At which pressure does the volume per atom of InAlSb2 (P-4m2) come to 31.43 Å³, within 0.20 Å³? We answer this with calculations using r2SCAN in GPAW. Only the settings 0, 2, 4 and 8 GPa were available for the calculations.

At 0 GPa, the first calculation gives 31.97 Å³. The value so far is too high. Since pressure lowers the volume per atom, the next setting should lie on the side that corrects this, so we try 4 GPa, which gives 29.86 Å³. The target lies between the results at 0 GPa and 4 GPa, so we try 2 GPa, which lies between them. It gives 30.82 Å³. The search ends without a match. The target of 31.43 Å³ falls between the results for the neighbouring settings 0 GPa and 2 GPa, but both miss it by more than the tolerance. Of the two, 0 GPa comes closest with 31.97 Å³, and a straight line between them meets the target at about 0.9 GPa.